# Which shear strain between [010] and [100] puts the minimum direct gap of Ga3In4AsP6 (Cm) where we want it

We want the shear strain between [010] and [100] at which Ga3In4AsP6 (Cm) has a minimum direct gap of 1.183 eV, give or take 0.005 eV. The runs below use r2SCAN in VASP 6.6.1. The choice is limited to 0, +1.12, +2.25 and +3.38 %, so any answer has to be one of those.

A first calculation at 0 % comes out at 1.199 eV.

Too high on the first try, and that try was already at one end of the range. So the remaining candidates all lie on one side, and the next run uses +1.12 %, giving 1.184 eV. The result is within the tolerance around the target, which ends the search after two runs.